At which share of Te replaced by Se does the shear modulus of CaTe (rock salt) come to 33.2 GPa, within 0.4 GPa? We settle this by calculations with PET-MAD-S 1.6 in UPET 0.3.1. Calculations are available only at the following settings: 0, 25, 50, 75 and 100 %.

Starting at 0 %, the result is 26.5 GPa. The opening run was placed at the edge of the range of settings. Its result fell short of the target, which leaves only the settings on one side to explore. Moving to 50 % gives 30.6 GPa. A linear estimate from the last two points puts the target near 82 %, so we run at 75 %, the closest setting, and obtain 33.0 GPa. Since this agrees with 33.2 GPa within the tolerance, the search is complete after three runs.